For AlInAs2 (R3m), we vary the biaxial strain in the (0001) plane until the density matches 4.392 g/cm³ to within 0.010 g/cm³, calculated with PW91 in SIESTA. Calculations are available only at -1, 0, +1 and +2 %.

Starting from 0 %, the calculation gives 4.516 g/cm³. +1 % is chosen next because the value is too high and stretching a crystal usually lowers its density. This run gives 4.450 g/cm³.

The last two results, joined by a straight line, meet the target at roughly +1.9 %. At +2 %, the nearest setting, the calculation yields 4.385 g/cm³. This value falls inside the tolerance, which concludes the search.